**Control of lattice parameter a in Ti3NbSi2Ge2 (Pmmm) by pressure**

The task is to determine the pressure at which the lattice parameter a of Ti3NbSi2Ge2 (Pmmm) reaches 3.5599 Å, within 0.0050 Å. This is addressed by calculations with PBEsol in GPAW 26.7.0. Calculations are available only at the following settings: 0, 4, 8 and 16 GPa.

At 0 GPa, the initial run gives 3.6096 Å. At this stage the result is too high. It is known that pressure usually shortens the lattice parameters. The search therefore moves to 4 GPa, where the value is 3.5827 Å. Drawing a straight line through the two most recent results gives an estimate of about 7.4 GPa. At 8 GPa, the nearest setting available, the value is 3.5570 Å. This meets the tolerance, and the search is complete after three runs.

All runs discussed in the preceding text are summarized in the table below, in order of execution.

| pressure (GPa) | a (Å) |
|---|---|
| 0 | 3.6096 |
| 4 | 3.5827 |
| 8 | 3.5570 |